This page tracks a search among 8 crystals of space group I4_1/amd that contain oxygen. The goal is a heat capacity at 300 K of 18.3 J/(K·mol of atoms), give or take 0.1 J/(K·mol of atoms). Candidates are calculated one by one with PBEsol in Quantum ESPRESSO 7.5.

For all candidates, the mean atomic mass is known in advance:

```
candidate  mean atomic mass (u)
TiO2                      26.62
HfO2                      70.16
ZrSiO4                    30.55
YVO4                      33.97
GeO2                      34.88
HfSiO4                    45.10
ScPO4                     23.32
CaWO4                     47.99
```

We pick candidates using earlier results for crystals of space group I4_1/amd that contain oxygen. In that group, mean atomic masses and heat capacities at 300 K mostly rise together.

Candidate 1 is ZrSiO4. It gives 16.8 J/(K·mol of atoms). The value falls short. CaWO4 has a higher mean atomic mass, namely 47.99 u. We calculate it and get 19.2 J/(K·mol of atoms). From a linear estimate, the target sits at a mean atomic mass of about 41.45 u. HfSiO4 (45.10 u) is the closest candidate left. We get 16.9 J/(K·mol of atoms). After three runs, the search ends without a match. The results point to a mean atomic mass between 45.10 u and 47.99 u for the wanted crystal. No candidate left to try has a mean atomic mass in that window. The nearest value came from CaWO4, with 19.2 J/(K·mol of atoms).